The search concerned 10 crystals of space group R3m. A Debye temperature of 247 K, with a tolerance of 10 K, was to be found, and the candidates were calculated one at a time at the PET-OMat-S level with UPET.

The candidates are listed below together with their volume per atom, taken from earlier calculations.

| candidate | volume per atom (Å³) |
|---|---|
| Hf2TaNbC2N2 | 11.6 |
| Al4As3P | 22.8 |
| TiCoRu3Si10 | 15.0 |
| SiGe3Sn3C | 23.9 |
| AgSbS2 | 24.2 |
| Sn4Se3S5 | 25.6 |
| Cd5Hg3SeS7 | 26.9 |
| NaTiNCl | 15.2 |
| Si6SnPb | 24.3 |
| VGaGeC | 15.7 |

The selection is guided by earlier results for crystals of space group R3m, in which a larger volume per atom mostly went with a lower Debye temperature.

The search was started with TiCoRu3Si10. Its Debye temperature was found to be 415 K.

The value exceeds the target. Accordingly, Al4As3P, whose volume per atom is larger at 22.8 Å³, was calculated next and yielded 410 K.

A result above the target was obtained, so Cd5Hg3SeS7 was selected, having a larger volume per atom of 26.9 Å³. The calculation gave 193 K.

A linear estimate from the last two results placed the target at a volume per atom of about 25.9 Å³. The nearest candidate left was Sn4Se3S5 (25.6 Å³), which gave 254 K.

This crystal meets the tolerance and is recorded as the result of the search, which required four runs.